For Hg2Pb2SeS3 (P3m1), we look for the pressure that gives a band gap of 0.32 eV, to within 0.01 eV. Each run is a PBEsol calculation in VASP. We can carry out runs at 0, 1.5, 3 and 4.5 GPa and at no other settings.

We begin at 0 GPa and obtain 0.22 eV. Starting at an end of the range gave a value that was too low. That leaves a single direction to search in, and the next choice is 3 GPa. It yields 0.29 eV. By a straight-line estimate from the two latest runs, we need about 4.3 GPa. The closest setting is 4.5 GPa, which gives 0.32 eV. This is within the tolerance, and the search ends here after three runs.